The task is to determine the biaxial strain in the (001) plane that brings the volume per atom of Zr2HfTiSi4 (Pm) to 17.56 Å³ within 0.03 Å³. All runs use PBE in VASP. Only the settings 0, +1, +2 and +3 % can be run.

The search starts at +1 %, which gives 17.14 Å³. Status: too low. Because stretching a crystal usually gives it more volume, the search moves to +3 %, which yields 17.55 Å³. The result meets the target of 17.56 Å³ within tolerance. The search ends after two runs.